**Share of Se replaced by S and the lattice parameter a of InSe (rock salt)**

The aim was to find the share of Se replaced by S that brings the lattice parameter a of InSe (rock salt) to 5.594 Å, within 0.010 Å. I calculated it with PBEsol in the unnamed code. Calculations are possible at 0, 25, 50, 75 and 100 % only, and at no other setting.

A first calculation at 0 % gives 5.815 Å. The first run was at an extreme setting and gave a value that was too high. Only settings on one side of it remain, so I continued with 50 %, which gives 5.709 Å. That was the right direction, but not far enough. The next run, at 100 %, gives 5.591 Å. This is within the tolerance, so I ended the search here. Between the runs, an interpolation puts exactly 5.594 Å at about 98.7 %.